The candidates are 17 crystals that contain aluminium. The goal is a minimum direct gap of 5.53 eV, within 0.20 eV. We calculate the minimum direct gap of one candidate after another, with MVS in VASP 6.6.1. The crystal structures were relaxed beforehand with a different method, r2SCAN.

The candidates and their known mean atomic mass are listed here.

| candidate | structure | mean atomic mass (u) |
|---|---|---|
| Be2AlCuS4 | I-42m | 29.6 |
| Al3AsPN | Imm2 | 33.5 |
| ZnAlAsSe | R3m | 61.6 |
| GaAlP2 | Pmn2_1 | 39.7 |
| AlBP2 | Pmn2_1 | 24.9 |
| ZnAlNO | Pmc2_1 | 30.6 |
| AlCdNO | Pmc2_1 | 42.3 |
| Al2O3 | Cmcm | 20.4 |
| ScAlO3 | R3c | 24.0 |
| Al2O3 | R-3c | 20.4 |
| GaAl3N4 | P-43m | 25.8 |
| Al2Ga2SbP3 | Amm2 | 51.0 |
| Al2GaIn2As5 | R3m | 72.8 |
| AlBiO3 | R3c | 56.8 |
| AlGaAg2S4 | I-42m | 55.1 |
| AlHgAsSe | R3m | 95.4 |
| AlInO3 | R3c | 38.0 |

The rule for crystals that contain aluminium is simple. A higher mean atomic mass mostly comes with a smaller minimum direct gap. So mean atomic mass guides the search.

The calculation for Al2O3 (Cmcm) comes first. It gives a minimum direct gap of 5.89 eV. The value is too high. A higher mean atomic mass should help, so we try AlBP2 (24.9 u). It gives 1.06 eV. The value is too low. A lower mean atomic mass should help, so we try ScAlO3 (24.0 u). It gives 5.54 eV. This crystal matches the target. The search ends.